## Finding the share of As replaced by Sb that gives Ga2In2AsP3 (Pmm2) a chosen lattice parameter a

Target: a lattice parameter a of 4.0756 Å ± 0.0030 Å for Ga2In2AsP3 (Pmm2). Setting varied: share of As replaced by Sb. Method: PBEsol, run in VASP 6.6.1. The accessible settings are limited to 0, 33.3, 66.7 and 100 %.

The first run, at 0 %, gives 4.0173 Å. An extreme setting was tried first, and its value is too low. The search therefore moves to the remaining side, starting with 33.3 %, which yields 4.0394 Å. The last two runs give a linear estimate of about 88 %. At 100 %, the nearest available setting, the result is 4.0744 Å. The result is close enough to 4.0756 Å, and the search is complete after three runs.